Using PBE+D3(BJ) in GPAW 26.7.0, we calculate the effective hole mass of 15 crystals that contain bismuth one after the other until one of them comes within 0.060 mₑ of 0.425 mₑ.

The candidates and their band gap, as known from earlier calculations, are these:

```
candidate                band gap (eV)
Bi2Te2S (R3m)                      0.6
BiSb3S4Br4 (Pm)                    1.6
Bi3SbS4Br4 (Pm)                    1.7
BiAsTeSe2 (R3m)                    0.4
BiSbBr6 (C2)                       2.3
Bi2Sb2Te4SeS (Cm)                  0.3
InBiSe3 (R3m)                      0.6
Bi2SeS2 (Pm)                       0.5
Bi2TeSeS (Pm)                      0.4
Zn3Bi2S2Cl8 (C2/m)                 2.7
Al2Cu2Bi2S3Cl8 (P6_3/m)            1.2
YBiSe2S (R3m)                      1.2
Bi2S3 (R-3m)                       0.5
KYTaBiO6 (P4mm)                    1.5
Bi4Te3S3 (Cm)                      0.4
```

For crystals that contain bismuth, earlier calculations show that the effective hole mass is mostly larger where the band gap is larger. We made use of this trend when choosing candidates.

We start with Bi2Te2S, which gives 0.147 mₑ. Since the value is too low, the next choice is Al2Cu2Bi2S3Cl8, with a larger band gap of 1.2 eV. Its result is 0.468 mₑ. This is within the tolerance of the target value, so this crystal is the one we wanted and no further candidates need to be checked.